Search over pressure for a target volume per atom of Sr2TiRuO6 (P4/mmm)

The task is to find the pressure at which the volume per atom of Sr2TiRuO6 (P4/mmm) reaches 11.921 Å³, within 0.020 Å³. This is determined by calculations with PET-OMat-S in UPET. Permitted settings for the runs: 0, 2, 4 and 6 GPa.

Run 1 at 0 GPa gives 12.332 Å³. The current result is too high. Since pressure lowers the volume per atom, the next run uses 4 GPa, on the side this indicates. It gives 12.048 Å³.

The linear estimate is 5.8 GPa. The next run is therefore at 6 GPa, and it gives 11.920 Å³. The deviation from the target is within the tolerance, which ends the search.